A value of the biaxial strain in the (001) plane is looked for at which the minimum direct gap of Al2GaAs3 (Imm2) lies within 0.030 eV of 1.759 eV. The calculations are done in GPAW with HSE06@PBE. For the relaxation of the crystal structures, which was done before these calculations, PBEsol had been used. For this question, the settings at which runs can be carried out are 0, +1, +2 and +3 %, and no others.

The first run is made at 0 %, and a value of 2.150 eV is obtained. The first run was made at an end of the range, and the value obtained was too high. Only the settings on one side therefore remain, so +1 % is tried next. It gives 1.997 eV. If a straight line is drawn through the last two results, the target is reached at about +2.6 %. The run is made at the nearest available setting, +3 %, and gives 1.688 eV. Since the target falls between the values found at +1 % and +3 %, a setting between them is chosen next: +2 %. This gives 1.841 eV. For the target of 1.759 eV, the two neighbouring settings +2 % and +3 % bracket the value, but each misses it by more than the tolerance. The closest result is therefore taken: 1.688 eV, obtained with +3 %. A linear estimate places the target at about +2.5 %.